The minimum direct gap of Ge2TeSe (single layer) as a function of strain along a shortest lattice vector under uniaxial stress

At what strain along a shortest lattice vector under uniaxial stress is the minimum direct gap of Ge2TeSe (single layer) equal to 1.13 eV, within 0.01 eV? We settle this with G0W0@r2SCAN calculations in VASP. The crystal structures had been relaxed beforehand, using PBEsol. Keep in mind that the runs are limited to -1.5, 0, +1.5 and +3 %.

Starting at −1.5 %, we obtain 1.10 eV. We started at the edge of the range and landed too low. From here the search can only go one way, so we try +1.5 %. This gives 1.16 eV. Drawing a straight line through the last two results, we expect the target at about 0.0 %. At 0 %, the nearest setting we can use, the result is 1.13 eV. With 1.13 eV at 0 %, we have reached the target of 1.13 eV after three runs.